This part of the data set asks at which biaxial strain in the (001) plane the maximum atomic spin moment of HfTi2CrN4 (Pmmm) reaches 2.381 μB, within 0.010 μB. The answer comes from calculations with PBE in CP2K 2026.2. The crystal structures had been relaxed with PBEsol before these calculations were made. The settings covered by the runs are -2, -1, 0, +1 and +2 %. No other settings can be checked with this data.

The first setting tried is 0 %, and the result is 2.462 μB. That is too high, but one result alone does not tell which way to move. So the next run is at +2 %, which gives 2.559 μB.

Drawing a straight line through the last two results puts the target near −1.7 %. The closest setting that can be used is −2 %, and it gives 2.355 μB. The target lies between the results at −2 % and 0 %, so the next run is at −1 %, between the two. It gives 2.409 μB. The search stops here without a setting that fits. The neighbouring settings −2 % and −1 % give results on both sides of 2.381 μB, but both are outside the tolerance. The closer of the two is −2 %, with 2.355 μB. A straight line between them suggests about −1.5 % as the point where the target would be met.